The aim is to find, among 13 crystals of three elements, one whose elastic constant C44 equals 30.33 GPa within 1.00 GPa. Candidates are calculated one at a time with SevenNet-0, using SevenNet 0.13.0. Values of mean nearest-neighbour distance for all candidates, known from earlier calculations, are collected in the table below.

| candidate | mean nearest-neighbour distance (Å) |
|---|---|
| Si5SnC6 (P3m1) | 1.916 |
| Co2RuSi6 (P-3m1) | 2.324 |
| Ba2ZnS3 (P-6) | 2.552 |
| Zr6ZnCo (Pm-3) | 2.761 |
| ScAgF4 (R-3m) | 2.178 |
| MgZn5S6 (R3) | 2.369 |
| Lu3Sc5Te (P-62m) | 3.110 |
| HfSnS4 (R-3m) | 2.678 |
| LaAgTe2 (R-3m) | 3.130 |
| Sr4Sb2O (I4/mmm) | 2.864 |
| GaAgO2 (R-3m) | 2.050 |
| Cs2ClF (R-3m) | 3.221 |
| Co3PbC (Pm-3m) | 2.113 |

Among crystals of three elements, a larger mean nearest-neighbour distance mostly goes with a lower elastic constant C44, according to earlier results. The search uses this trend.

The calculation begins with ScAgF4 and yields 11.53 GPa.

Being below the target, the result calls for a smaller mean nearest-neighbour distance. The next candidate, Si5SnC6 at 1.916 Å, gives 93.94 GPa.

The linear estimate from the last two results places the target near a mean nearest-neighbour distance of 2.118 Å. The closest remaining candidate is Co3PbC, at 2.113 Å, which yields 31.60 GPa.

No untried candidate has a mean nearest-neighbour distance in the interval from 2.113 Å to 2.178 Å, which is where the results and the search rule locate the wanted crystal. The search therefore stops here. The nearest result was that of Co3PbC, 31.60 GPa.